Which of 10 crystals that contain beryllium has an elastic constant C11 of 145.0 GPa, within 5.0 GPa? To answer this, the elastic constant C11 was calculated for one candidate at a time with MACE-MPA-0 in MACE. Listed below is the volume per atom for each candidate, as known from earlier calculations.

| candidate | structure | volume per atom (Å³) |
|---|---|---|
| ZnBeSn2As4 | I-42m | 24.4 |
| BeTe | wurtzite | 23.4 |
| Zn2BeHgS4 | P3m1 | 20.2 |
| MgBe3Te2S2 | R3m | 21.1 |
| BeSe | wurtzite | 17.9 |
| BeO | wurtzite | 7.1 |
| HfBe2Co | Heusler | 12.0 |
| BeCd4Se5 | I-4 | 26.9 |
| BeCdSn2As4 | I-42m | 25.7 |
| BeS | wurtzite | 14.7 |

Earlier results for crystals that contain beryllium show that those with a larger volume per atom mostly have a lower elastic constant C11. This trend guided the choice of candidates.

1. Calculation starts with BeO, which gives 379.2 GPa.
2. The value lies above the target. The search therefore moves to BeTe, whose volume per atom of 23.4 Å³ is larger, and obtains 115.5 GPa.
3. A straight line through the last two results puts the target at a volume per atom of about 21.6 Å³. Of the remaining candidates, MgBe3Te2S2 comes nearest (21.1 Å³) and gives 90.5 GPa.
4. This step, to MgBe3Te2S2, took the result away from the target despite the rule of thumb, and the volume per atom is therefore not all that matters. Since the value is below the target, the next choice is BeSe, whose volume per atom is smaller at 17.9 Å³. The result is 147.2 GPa.

This matches 145.0 GPa within the tolerance, and the search ends with this crystal.